# Selecting from crystals that contain niobium by transverse speed of sound

Of 10 crystals that contain niobium, one was sought with a transverse speed of sound of 2.5 km/s, within 0.1 km/s. The transverse speed of sound was calculated candidate by candidate, using PET-OMAD-S in UPET. The mean atomic mass of each candidate was already known:

```
candidate          mean atomic mass (u)
Zr3Hf2NbN6 (P3m1)                 67.30
TiNb2N3 (P-6m2)                   45.95
NbN (WC type)                     53.46
TaNbSb2 (P1)                     129.34
Hf3Nb2CN4 (R-3m)                  78.93
NbMo3 (R-3m)                      95.19
NbWO5 (Amm2)                      50.96
TiNbSiC (R3m)                     45.22
NbW2Si6 (Fmmm)                    69.90
TaNbP2 (P4/mmm)                   83.95
```

Previous results for crystals that contain niobium had shown that the transverse speed of sound was mostly lower where the mean atomic mass was higher. This was used to pick candidates.

First candidate: TiNbSiC. Its transverse speed of sound came out as 3.3 km/s.

Above target, so the search went to NbW2Si6, whose mean atomic mass of 69.90 u is higher. Result: 4.2 km/s.

Against the rule of thumb, the value for NbW2Si6 moved further from the target. So the mean atomic mass was not the only factor, and the search continued. Result too high. Moved to a higher mean atomic mass with TaNbSb2 (129.34 u): 2.5 km/s.

That matched the target of 2.5 km/s within the tolerance, and the search among crystals stopped here.